## Matching a target maximum zone-centre phonon frequency without LO shift across crystals that contain gallium

For 13 crystals that contain gallium, MACE-MPA-0 calculations in MACE determine the maximum zone-centre phonon frequency without LO shift one crystal at a time until one matches 912.3 cm⁻¹ within 20.0 cm⁻¹.

Earlier calculations supply these values of the mean nearest-neighbour distance for the candidates:

```
candidate    structure  mean nearest-neighbour distance (Å)
LaGa2BO6           R32                                 1.76
AlGa3O6             Cm                                 1.87
Ti2GaAgO6       P4/mmm                                 2.07
GaInN2             R3m                                 2.01
Ga2In3AsN4         R3m                                 2.14
Sc2GaInSiO8         Cm                                 1.93
GaIn3P4          P-43m                                 2.49
Ga3AuAs2Se2      P-4m2                                 2.51
LiGaC         P6_3/mmc                                 2.22
GaIn2Tl2Sb5       Imm2                                 2.81
Ga2InB2P5        I-4m2                                 2.20
V3Ga2Fe3C2       P-4m2                                 2.07
Y6AlGaN8          P3m1                                 2.06
```

For crystals that contain gallium, earlier results link a larger mean nearest-neighbour distance to a lower maximum zone-centre phonon frequency without LO shift in most cases, and the choice of the next candidate follows this trend. We start with AlGa3O6, whose maximum zone-centre phonon frequency without LO shift comes out as 728.5 cm⁻¹. The result falls short of the target. We pick LaGa2BO6, with a smaller mean nearest-neighbour distance of 1.76 Å, and obtain 917.1 cm⁻¹. This is the crystal the search looks for, so the search stops.